Matching a target band gap within crystals of three elements

Using HSE06 in VASP, we compute the band gap of 12 crystals of three elements one by one until a candidate reaches 2.4 eV within 0.2 eV. The crystal structures come from a prior relaxation with PBEsol.

The candidates and their known mean atomic mass are as follows.

| candidate | structure | mean atomic mass (u) |
|---|---|---|
| Pb3SeS2 | P2/m | 127 |
| Na2MnF4 | I4/mmm | 25 |
| MgMnTe2 | Cm | 84 |
| Cd2AsCl | P3m1 | 84 |
| AlGa3P4 | P-43m | 45 |
| NaCu7O4 | C2/m | 44 |
| B2SbAs | P-4m2 | 55 |
| FeSbI | Pmn2_1 | 102 |
| TiSi3O8 | P3 | 22 |
| YTi3N | Pm-3m | 49 |
| NbAlF8 | Amm2 | 27 |
| CaLiSb | P4/nmm | 56 |

The choice of candidates follows a trend seen in earlier results for crystals of three elements. In these, a higher mean atomic mass usually comes with a smaller band gap.

For Cd2AsCl, the first candidate, the calculation gives 0.0 eV. This is too low, so we turn to a crystal with a lower mean atomic mass: YTi3N, with a mean atomic mass of 49 u, gives 0.0 eV. A lower mean atomic mass should raise the result, so we calculate TiSi3O8, with 22 u, and find 6.1 eV. A straight line through the last two results puts the target at a mean atomic mass of about 38 u. Of the remaining candidates, NaCu7O4 comes closest (44 u) and gives 2.4 eV. This makes it the crystal sought, and the search stops here.